The aim is to find the biaxial strain in the (0001) plane at which Zn6Cd2SeS7 (P3m1) has a strain normal to the plane of 1.351 %, to within 0.100 %. Each run uses Stillinger-Weber in LAMMPS 22 Jul 2025. Calculations are available only at -1.6, -0.8, +0.8 and +1.6 %.

The search begins at +1.6 %, which gives -1.372 %. So far the result is too low. It is known that a crystal that is stretched in a plane usually gets thinner across it. The search therefore moves to -0.8 %, which gives 0.693 %.

A straight line through the last two runs reaches the target at about -1.56 %. The nearest available setting is -1.6 %, which gives 1.406 %. The search ends here, after three runs. The result is within the tolerance.

The table gives every run in order of execution.

| strain (%) | normal strain (%) |
|---|---|
| 1.6 | -1.372 |
| -0.8 | 0.693 |
| -1.6 | 1.406 |